We want the share of Nb replaced by Sb at which the lattice parameter a of NbS2 (R3m) comes to 3.4431 Å, give or take 0.0060 Å, and we are finding it with r2SCAN+D3(BJ) in VASP. Runs are only possible at 0, 8.33, 14.29 and 25 %.

Starting from 14.29 %, we get 3.3737 Å. This falls short of the target, and a single run gives no direction, so we added a run at 25 %. The result is 3.4416 Å. This is close enough to the target of 3.4431 Å, and we stop after two runs.